We search 11 crystals of space group P4/nmm for an elastic constant C44 of 19.01 GPa, within 3.00 GPa, and calculate the elastic constant C44 for one candidate at a time with PET-OMat-S in UPET. Earlier calculations give the mean nearest-neighbour distance of each candidate, as listed below.

<table>
<tr><th>candidate</th><th>mean nearest-neighbour distance (Å)</th></tr>
<tr><td>ZrBrCl</td><td>2.85</td></tr>
<tr><td>ZrTiGe</td><td>2.65</td></tr>
<tr><td>ZrInCuBi</td><td>2.91</td></tr>
<tr><td>TiCuW</td><td>2.64</td></tr>
<tr><td>ThSbTe</td><td>3.24</td></tr>
<tr><td>LaAuSb2</td><td>3.06</td></tr>
<tr><td>LaPdSb2</td><td>3.00</td></tr>
<tr><td>NaMgSb</td><td>3.01</td></tr>
<tr><td>NaAuSe</td><td>2.91</td></tr>
<tr><td>TaNi</td><td>2.59</td></tr>
<tr><td>TaNbN</td><td>2.21</td></tr>
</table>

To choose the next candidate, I rely on earlier results for crystals of space group P4/nmm: those with a larger mean nearest-neighbour distance mostly have a lower elastic constant C44. Our first calculation treats TaNbN and gives an elastic constant C44 of 68.51 GPa. With the result above the target, we turn to a larger mean nearest-neighbour distance. The candidate ZrTiGe has a mean nearest-neighbour distance of 2.65 Å and gives 48.04 GPa. This is above the target, so we pick a crystal with a larger mean nearest-neighbour distance next: ZrInCuBi, with a mean nearest-neighbour distance of 2.91 Å. It gives 19.59 GPa. That is close enough to 19.01 GPa, and the search ends with this crystal.